Which of 11 films that contain tellurium has an electron affinity of 3.447 eV, within 0.050 eV? To answer this, the electron affinity is calculated for one candidate at a time with LDA in CP2K. The calculations start from structures previously relaxed with PBEsol.

Values of the band gap, taken from earlier calculations, are shown for every candidate in the table.

```
candidate	crystal structure	film	band gap (eV)
GaIn3Te4(100)	I-42m	4.1 Å	0.39
Pb5TeSe4(11-20)	R-3m	8.7 Å	0.90
MnHgTeSe(11-20)	P3m1	4.4 Å	0.68
Pb2TeSe(110)	Pmc2_1	6.4 Å	0.95
CsInTe3(010)	P2_1/c	19.9 Å	0.95
Sn2TeSe(11-20)	R-3m	4.3 Å	1.01
SnTe2(001)	Pa-3	7.5 Å	0.55
Sb4Te3Se3(010)	C2/m	8.3 Å	0.79
GaInTeS(100)	Pmn2_1	8.2 Å	0.42
Zn2HgTe3(11-20)	P3m1	4.4 Å	1.99
Te8Se(100)	C2	11.1 Å	0.60
```

For films that contain tellurium, earlier results indicate that the electron affinity is mostly smaller where the band gap is larger. This trend guides the choice.

Calculation begins with Sb4Te3Se3(010), which gives 4.277 eV. Since the result exceeds the target, the next candidate is Zn2HgTe3(11-20), with a larger band gap of 1.99 eV. Its result is 3.412 eV. The result matches the target of 3.447 eV within the tolerance, so this is the crystal that was looked for.